Here is how I looked for the pressure that brings the volume per atom of MgO (rock salt) to 8.86 Å³, within 0.02 Å³. All runs used PBEsol in VASP 6.6.1. For the setting itself, the options are limited to 0, 3, 6 and 9 GPa.

The first run, at 0 GPa, gave 9.33 Å³.

With the current value too high, and given that pressure lowers the volume per atom, the sensible next step was 6 GPa. It produced 9.01 Å³.

From a linear estimate through the last two runs, the target should be at about 8.8 GPa. At 9 GPa, the nearest available setting, the result was 8.87 Å³.

This lands close enough to the target of 8.86 Å³, and the search ended after three runs.

The table that follows lists the same runs again, in the order in which they were made.

| pressure (GPa) | volume per atom (Å³) |
|---|---|
| 0 | 9.33 |
| 6 | 9.01 |
| 9 | 8.87 |